### Elastic constant C11 among crystals of four elements

We search 12 crystals of four elements for an elastic constant C11 of 390.14 GPa, within 10.00 GPa, calculating one candidate at a time with LDA in the unnamed code.

Earlier calculations give the formation energy for every candidate, as shown in the following table.

```
candidate,structure,formation energy (eV/atom)
Hg6TeSe3S2,P3m1,-0.184
Ba2TiRuO6,P4/mmm,-2.859
MgSc4Al2Cd,R-3m,-0.364
Ti2Pt2SiGe,P-4m2,-0.961
LaLuAl2O6,P4/mmm,-3.594
Mg4ZnCdSe6,P3m1,-1.015
Cs2TaNbO6,P4/mmm,-2.722
Rb2TaNbO6,P4/mmm,-2.880
BaLaZr2O6,Fm-3m,-3.535
TiCoNiSi6,I4mm,-0.497
SrCaSn2O6,P4/mmm,-2.471
Mg8SiGe2Sn,I4/mmm,-0.251
```

Among crystals of four elements, a higher formation energy has mostly gone with a lower elastic constant C11 in earlier results, and the search uses this as a guide.

We start with Ba2TiRuO6, which gives 349.03 GPa. The value is too low, so we turn to BaLaZr2O6, whose formation energy is lower at -3.535 eV/atom. Its result is 357.67 GPa. This is too low, so a crystal with a lower formation energy is next: LaLuAl2O6, with a formation energy of -3.594 eV/atom. It gives 401.04 GPa. The search produced no match. Its rule and the results obtained narrow the required formation energy to between -3.594 eV/atom and -3.535 eV/atom, and no candidate still untested lies in that range. Of the crystals computed, LaLuAl2O6 gave the closest value, 401.04 GPa.